The question is which of 11 crystals that contain aluminium has a band gap of 2.248 eV, within 0.200 eV. The band gap was calculated for one candidate at a time, with HSE06+D3(BJ) in the unnamed plane-wave code. The geometries used here come from an earlier relaxation with PBE.

The mean atomic mass is already known for all candidates:

```
candidate,mean atomic mass (u)
AlGa5P6 (P31m),46.79
AlCuO2 (P6_3/mmc),30.63
LiAlO2 (R-3m),16.48
AlInAs2 (P-4m2),72.91
AlIn4Sb3P2 (R3m),91.35
AlGaIn2AsP3 (Cm),61.77
Al2O3 (R3m),20.39
AlInP2 (P-4m2),50.94
AlP (wurtzite),28.98
LaTa2AlS8 (Cm),65.36
Al2O3 (R-3),20.39
```

For crystals that contain aluminium, previous results indicate that the mean atomic mass and the band gap tend to move in opposite directions: where the mean atomic mass is higher, the band gap is mostly smaller. This informs the order of candidates. Starting with AlGaIn2AsP3, the result is 1.505 eV. That is too low, so the next candidate should have a lower mean atomic mass: AlInP2, at 50.94 u. It gave 2.376 eV. This crystal is accordingly the one that was being looked for, and no further candidates need to be examined.